The target is a band gap of 2.07 eV for Zn5Se2S3 (R3m), with a tolerance of 0.01 eV. The setting varied is the strain along [0001] under uniaxial stress. Each run uses r2SCAN in VASP 6.6.1. Only the settings -2.25, -1.5, -0.75 and 0 % were available for the runs.

We begin at 0 %. The result is 2.02 eV. Since the first setting lies at one end of the range, a result that is too low leaves only one side open. The search moves to −0.75 %. This run gives 2.07 eV. The run at −0.75 % gives 2.07 eV, which is close enough to 2.07 eV. This concludes the search.